### Searching crystals that contain silver for a wanted formation energy

The task is to find, among 16 crystals that contain silver, a crystal with a formation energy of -2.2500 eV/atom within 0.0900 eV/atom. We calculate one candidate after another with PBE, using Quantum ESPRESSO.

The following table gives the mean atomic mass for each candidate, which is known before the search.

```
candidate             mean atomic mass (u)
AlCuAgPt (Pmmm)                      98.37
MgAgN (half-Heusler)                 48.73
Al2Cu3Ag3 (R-3m)                     71.03
AgRu (R-3m)                         104.47
AgSb3 (Cu3Au type)                  118.29
CoAgO2 (P6_3/mmc)                    49.70
Sr2GaAgO4 (P4/mmm)                   52.10
Cu4AgPt (Cm)                         92.86
Li2Zn2AgAu (P-6m2)                   74.91
AgAu (WC type)                      152.42
InAgO2 (P4/mmm)                      63.67
Cs3Ag2Cl5 (P4/mmm)                   79.17
Y2MgAg2Sn (P3m1)                     89.43
Na2LiAgO2 (C2/c)                     32.13
Li2AgF3 (P6_3/mcm)                   29.79
NaAgBi2P4Se12 (P1)                   81.02
```

Earlier results for crystals that contain silver show that those with a higher mean atomic mass mostly have a higher formation energy. I use this to guide the choice.

We start with CoAgO2, whose formation energy comes out at -0.7749 eV/atom.

Because the result is too high, we move to a lower mean atomic mass and choose Li2AgF3 (29.79 u). Its result is -2.2457 eV/atom.

That is close enough to -2.2500 eV/atom, and the search ends with this crystal.